Screening point defects in crystals that contain nickel by maximum atomic orbital moment

Target: a maximum atomic orbital moment of 0.106 μB, within 0.006 μB, among 11 point defects in crystals that contain nickel. Candidates were calculated one by one with PBEsol+SOC in VASP. Before the calculations, the structures were relaxed using r2SCAN.

Earlier calculations give the maximum atomic spin moment of each candidate:

\begin{tabular}{lrrr}
\hline
candidate & crystal structure & defect & max. spin moment of an atom (μB) \\
\hline
BaNiO2 & Cmcm & 25\% Al & 0.36 \\
NiSnF6 & R-3 & In-doped, cell of 32 atoms & 1.83 \\
NiPdGe & P4/nmm & 25\% Fe & 1.46 \\
Mg4NiO5 & C2/m & Ga-doped, cell of 50 atoms & 1.42 \\
Y2ZnNiO6 & R-3 & Al-doped, cell of 40 atoms & 0.24 \\
GeNi2O4 & spinel & Al-doped, cell of 28 atoms & 1.50 \\
MnNiF6 & R-3 & Sn-doped, cell of 32 atoms & 2.78 \\
NiSi2 & fluorite & Mn-doped, cell of 24 atoms & 3.30 \\
Mg6NiO8 & Fm-3m & Mg interstitial, cell of 31 atoms & 0.78 \\
Ca2NiN2 & I4/mmm & In-doped, cell of 30 atoms & 0.92 \\
MgNiO3 & R-3 & Ni vacancy, cell of 39 atoms & 0.52 \\
\hline
\end{tabular}

For point defects in crystals that contain nickel, earlier results show that a larger maximum atomic spin moment mostly goes with a larger maximum atomic orbital moment. The choice of candidate follows this. Starting with In-doped NiSnF6, we obtain 0.211 μB. The result is above the target, so we moved to BaNiO2 with 25% Al, whose maximum atomic spin moment is smaller at 0.36 μB. It gives 0.012 μB. The last two results, taken on a straight line, point to a maximum atomic spin moment near 1.05 μB. Next is In-doped Ca2NiN2, closest at 0.92 μB. It gives 0.102 μB. That identifies the crystal sought, and no further candidates are needed.